The question here is at which pressure the band gap of GaN (zinc blende) reaches 1.91 eV, within 0.01 eV, and we answer it with PBEsol calculations in VASP 6.6.1. What we have to work with is a fixed set of settings, namely 0, 2, 4, 6 and 8 GPa.

We start at 8 GPa, which gives 1.98 eV. The first run lay at the limit of the available settings, and its value is too high. Of the settings left, 4 GPa is taken next. The result is 1.86 eV. Following a straight line through the last two results lands us near 5.7 GPa. Running at the closest setting, 6 GPa, we get 1.92 eV. That is within the tolerance of the target, so the search stops here.